## Finding the biaxial strain in the (001) plane that gives MnCoNi3Pd3 (P-4m2) the wanted density

The aim is to locate the biaxial strain in the (001) plane for which MnCoNi3Pd3 (P-4m2) has a density of 9.840 g/cm³, accurate to 0.010 g/cm³, and VASP 6.6.1 calculations at the PBE level serve this purpose. It should be kept in mind that the available settings are limited to -3, -2, -1 and 0 %.

The first run, at 0 %, gives 9.669 g/cm³. The result so far was too low, and since stretching a crystal usually lowers its density, the next run used -2 %, which gave 9.841 g/cm³. This lies within the tolerance, and the search ended there. Exactly 9.840 g/cm³ would, by interpolation between the runs, be attained near -1.99 %.